**Which of the crystals that contain selenium has the mean nearest-neighbour distance we need**

I looked for one of 15 crystals that contain selenium with a mean nearest-neighbour distance of 2.389 Å within 0.020 Å, calculating the candidates one by one with SCAN in VASP.

For guidance, the table below gives the known mean atomic mass of each candidate.

| candidate | structure | mean atomic mass (u) |
|---|---|---|
| MgHgSe2 | I-42d | 95.71 |
| SiSe2 | rutile | 62.01 |
| Cd4Se3S | P3m1 | 89.83 |
| HgSe2 | Pa-3 | 119.51 |
| MgPbSe2 | P4/mmm | 97.36 |
| Hg5Se4S | R3m | 135.09 |
| TiSe2 | P4_2/mnm | 68.60 |
| CsLiSe | P4/nmm | 72.94 |
| As2SeO2 | I4/mmm | 52.16 |
| CsAu3Se2 | P-3m1 | 146.96 |
| ZnHgSeS | Pmm2 | 94.25 |
| PbSe | CsCl type | 143.09 |
| Mg3SeS2 | P-6m2 | 36.00 |
| Mg4Te3Se | P3m1 | 69.87 |
| MgZnSeS | R3m | 50.18 |

I chose candidates with one trend in mind: in earlier results for crystals that contain selenium, those with a higher mean atomic mass tend to have a larger mean nearest-neighbour distance. I started with TiSe2, which came out at 2.489 Å. With the result too high, I turned to As2SeO2, which has a lower mean atomic mass (52.16 u), and obtained 2.289 Å. Drawing a straight line through the two latest results gives about 60.38 u for the mean atomic mass. SiSe2, at 62.01 u, is the nearest of the remaining crystals, and its result was 2.374 Å. So this is the crystal in question, and the search ended after three runs.